Here is our question. Which of 9 films with (001) faces that contain oxygen has an ionisation energy of 7.38 eV, within 0.09 eV? We calculate the ionisation energy for one candidate at a time, using HSE06 in VASP 6.6.1. Before these calculations, the structures were relaxed. The method used for that step was PBEsol.

The next table shows one known value per candidate. It is the band gap, taken from earlier calculations.

| candidate | crystal structure | film | band gap (eV) |
|---|---|---|---|
| Ti2SeO3(001) | – | 9 Å, Se at the surface | 2.73 |
| YNbO4(001) | P2/c | 13.1 Å | 4.92 |
| TiGe2O6(001) | C2 | 11.6 Å | 5.33 |
| SiGeO4(001) | P-42_1m | 5.6 Å | 4.73 |
| LiAlO2(001) | P4_12_12 | 7.8 Å | 5.40 |
| KSbO2(001) | C2/c | 6.9 Å | 2.91 |
| SiGeN2O(001) | P2_1 | 4.8 Å | 3.90 |
| CaTiO3(001) | Pnma | 10.7 Å | 4.31 |
| CO2(001) | P4_12_12 | 5.6 Å | 7.51 |

We can use earlier results for films with (001) faces that contain oxygen. In these, a larger band gap usually comes with a higher ionisation energy. So the band gap helps us choose. Our first choice is SiGeO4(001). For it we obtain 9.39 eV. The result is above what we want. We turn to KSbO2(001), which has a smaller band gap of 2.91 eV. Its calculation gives 5.19 eV. By a straight line through the last two points, the target lies near 3.86 eV in band gap. SiGeN2O(001) (3.90 eV) is nearest and gives 7.39 eV. That is a match. The crystal meets the target of 7.38 eV, and the search ends after three runs.